We search 9 crystals that contain silicon for one with a Debye temperature of 357 K, within 20 K. Each candidate is calculated in turn with PBEsol in CP2K. Each candidate's mean atomic mass is available in advance, as listed below.

| candidate | mean atomic mass (u) |
|---|---|
| SrSiO3 (cubic perovskite) | 32.7 |
| TiSiO4 (F-43m) | 23.3 |
| SiGeSe2S2 (C2) | 53.8 |
| SiGe9 (I-4m2) | 68.2 |
| Si11Ge3 (R3m) | 37.6 |
| TaSi2B (P3m1) | 62.0 |
| PtMoSi (half-Heusler) | 106.4 |
| ZnSiN2 (P3m1) | 30.4 |
| NbSiBi (P4/nmm) | 110.0 |

The choice is guided by a trend seen in earlier results for crystals that contain silicon: a higher mean atomic mass mostly means a lower Debye temperature. For TaSi2B, the first candidate, the Debye temperature is 425 K. We need a lower value, so we choose SiGe9 with its higher mean atomic mass of 68.2 u. It gives 350 K. This crystal is the one we were looking for.